Target electron affinity of HgSe (zinc blende): scan over thickness of a film with (110) faces

The question was at which thickness of a film with (110) faces the electron affinity of HgSe (zinc blende) would come to 4.941 eV, with a tolerance of 0.040 eV. Calculations with PBE in CP2K were used to answer it. Runs were limited to 4.4, 6.6, 8.9 and 11.1 Å, and the answer was sought among these settings only.

The search began with a run at 6.6 Å and a result of 4.627 eV.

The value was below the target. Since a single run gave no direction, we tried 4.4 Å next, which gave 4.221 eV.

The result moved further from the target, so the search switched direction to 8.9 Å, giving 4.734 eV.

Since the last step had not gone far enough, the next run was at 11.1 Å. The result was 4.957 eV.

The value fell within the tolerance around the target of 4.941 eV, which ended the search.